W3Si5Ge (Fmm2): which pressure gives a lattice parameter a of 4.522 Å, to within 0.005 Å? Calculations with SevenNet-0 in SevenNet 0.13.0 should answer this. The available settings are 0, 2.5, 5, 7.5 and 10 GPa. No runs are possible between or beyond them.

First run at 2.5 GPa: 4.569 Å.
5 GPa next, because the value is too high and pressure usually shortens the lattice parameters. Result: 4.545 Å.
From a linear estimate the target lies at about 7.4 GPa. The run at 7.5 GPa, as near as is available, gives 4.522 Å.
Inside the tolerance, so search finished. Total: three runs.